Biaxial strain in the (001) plane required for a target density in Yb2Ti2O7 (Fd-3m)

Calculations with PBEsol in VASP 6.6.1 are used to find the biaxial strain in the (001) plane at which Yb2Ti2O7 (Fd-3m) has a density of 7.06 g/cm³, within 0.02 g/cm³. The available settings are limited to 0, +1.5, +3 and +4.5 %.

The search is started at 0 %, where 7.48 g/cm³ is obtained. Because stretching a crystal usually lowers its density, and the value so far is too high, the search was moved to +3 %. A value of 7.19 g/cm³ was found. A straight line through the last two runs reaches the target at about +4.3 %. The nearest available setting, +4.5 %, gives 7.05 g/cm³. The target of 7.06 g/cm³ is thereby met within the tolerance. No further runs are needed.